Which of 10 crystals that contain zinc has a maximum atomic spin moment of 1.738 μB, to within 0.200 μB? To answer this, the maximum atomic spin moment is calculated candidate by candidate with LDA, using VASP. Earlier calculations provide the mean nearest-neighbour distance for every candidate, and these values are collected in the table below.

```
candidate           mean nearest-neighbour distance (Å)
Mn6ZnGaN2 (Fm-3m)                                 1.999
Zn4CdCuO6 (R3)                                    1.961
Mn6ZnAuN2 (P4/mmm)                                2.018
ZnCo2Au (C2/m)                                    2.503
MnZn3Be3Co (P-4m2)                                2.383
CeZnSbO (P4/nmm)                                  2.507
Zn2Co4AgAu (P2/m)                                 2.492
ZnNi2O4 (spinel)                                  1.918
LaDyZnCd (F-43m)                                  3.178
GdZn (CsCl type)                                  3.024
```

Since earlier results for crystals that contain zinc show a larger maximum atomic spin moment mostly accompanying a larger mean nearest-neighbour distance, this relation serves as a guide in the search. The search starts with Zn4CdCuO6, whose maximum atomic spin moment is calculated to be 0.534 μB. This is too low, so the next candidate should have a larger mean nearest-neighbour distance. We choose MnZn3Be3Co, whose mean nearest-neighbour distance is 2.383 Å, and obtain 1.611 μB. This crystal thus meets the target within the tolerance, which concludes the search after two runs.